For TiO2 (rutile), we search for the biaxial strain in the (100) plane that gives an in-plane stress of -3.546 GPa, within 0.600 GPa. Each run uses rigid-ion Morse in LAMMPS 22 Jul 2025. We pick the answer from -1.5, -0.75, +0.75 and +1.5 %, because those are the only settings we can run.

We begin with -1.5 %, which gives -6.497 GPa. The current value is too low. Physics tells us that more stretching needs more tensile stress. On that basis we pick -0.75 % next and get -3.175 GPa. That is within the tolerance, so no further runs are needed. Exactly -3.546 GPa would come at about -0.834 %, by interpolation between the runs.